### Which of the crystals that contain aluminium has the band gap I need

Among 12 crystals that contain aluminium, I wanted one with a band gap of 1.79 eV, to within 0.07 eV. The band gap was calculated with PBE in Quantum ESPRESSO for one candidate at a time. Earlier calculations already give the volume per atom for all candidates. Here they are:

```
candidate   structure  volume per atom (Å³)
Al3InSb3N         R3m                 25.09
Zr4AlInC2       P-6m2                 17.97
Sc4AlIn2N7       Imm2                 11.54
Al2GaAsN2        P2_1                 14.17
Al3In5N8         P3m1                 13.92
LaSc2AlN4        P2/m                 12.91
CaZrAl2O6      P4/mmm                 10.03
AlMo             R-3m                 15.62
Al3Pt            Cmmm                 15.41
YAlGa2N4        P-42m                 13.01
Ti3AlB2      P6_3/mmc                 13.89
LiAlC        P6_3/mmc                 12.11
```

For crystals that contain aluminium, earlier results point to a pattern: a larger volume per atom usually comes with a smaller band gap. That is what I went by here. First candidate: Sc4AlIn2N7, with 1.08 eV. Too low. I moved to CaZrAl2O6, whose volume per atom is smaller at 10.03 Å³, and got 1.76 eV. This crystal fits the target within the tolerance, and I stopped the search after two runs.